We want to find, among 10 crystals of four elements, one whose minimum direct gap is 1.29 eV to within 0.03 eV. Each candidate is calculated in turn with PBE in FLEUR. Before these calculations, all structures were relaxed with PBE+D3(BJ).

The following table lists the mean atomic mass of all candidates, which is already available.

| candidate | structure | mean atomic mass (u) |
|---|---|---|
| ScSbTeSe2 | R3m | 90.5 |
| ZrSnSeS3 | P3m1 | 64.2 |
| NaAuICl | Pmm2 | 95.6 |
| Ca2H2BrCl | P4mm | 32.9 |
| Al4TeSeS2 | P3m1 | 47.3 |
| LiInNCl | R3m | 42.8 |
| ZrHf2Se5S | P3m1 | 97.2 |
| ZrSnSe3S | P3m1 | 79.8 |
| BiAsTeSe2 | R3m | 113.9 |
| ScInTeSe2 | R3m | 89.1 |

To pick candidates, we rely on what earlier results for crystals of four elements show: those with a higher mean atomic mass mostly have a smaller minimum direct gap. The search begins with ScInTeSe2, at 0.80 eV. Below target. A candidate with a lower mean atomic mass is taken: ZrSnSe3S, mean atomic mass = 79.8 u, giving 0.88 eV. Because the result is too low, we choose ZrSnSeS3 next, whose mean atomic mass of 64.2 u is lower. Its value is 1.28 eV. This crystal meets the tolerance, and the search closes after three runs.